Which of 9 crystals that contain gallium has a density of 5.8 g/cm³, within 0.2 g/cm³? We calculate the density with MACE-MPA-0 in MACE, one candidate at a time. Each candidate has a known mean atomic mass, as follows:

```
candidate          mean atomic mass (u)
GaInAsN (Pm)                         68
Al5GaP3N3 (P3m1)                     28
ScAlGaN3 (P3m1)                      31
Ga2Fe3Ag3 (Pmmm)                     79
Ga3PN2 (I-4m2)                       45
ScGa2Au (Heusler)                    95
Ga4As3P (P-43m)                      67
Ga2O3 (R-3)                          37
GaIn3O6 (R-3)                        51
```

For crystals that contain gallium, a higher mean atomic mass mostly means a higher density. We use this to choose the next candidate.

The search begins with GaIn3O6, which gives 6.8 g/cm³.

Too high. We move to a lower mean atomic mass and pick Ga2O3, whose mean atomic mass is 37 u. This gives 6.0 g/cm³.

This is the crystal we wanted. It took two runs.